The question for SnSiO4 (Cmmm) is at which strain along [100] under uniaxial stress its mean nearest-neighbour distance reaches 1.853 Å, within 0.001 Å. We are answering it with MACE-MPA-0 calculations in MACE 0.3.16. Runs are only possible at -1, -0.5, 0, +0.5 and +1 %.

Starting from -1 %, we get 1.846 Å. So far the result is too low. Since stretching a crystal usually moves its atoms apart, we moved to 0 % next, and that gave 1.853 Å. That result falls inside the tolerance, which completes the search.